On the biaxial strain in the (0001) plane needed for a given Drude plasma energy in YB2 (P6/mmm)

At which biaxial strain in the (0001) plane does the Drude plasma energy of YB2 (P6/mmm) reach 5.47 eV, within 0.02 eV? Calculations with PBE in VASP 6.6.1 answer this. Runs could be performed at -3.6, -2.4, -1.2 and 0 % and at no other settings.

Starting at 0 %, the value obtained is 5.17 eV. With the first run placed at the extreme end of the range and its result too low, the search could only move in one direction. -1.2 % was therefore tried next, giving 5.31 eV. By a linear estimate from the last two runs, the target lies at about -2.6 %. At -2.4 %, the nearest setting available, the value is 5.46 eV. That result is within the tolerance, and no further runs were needed.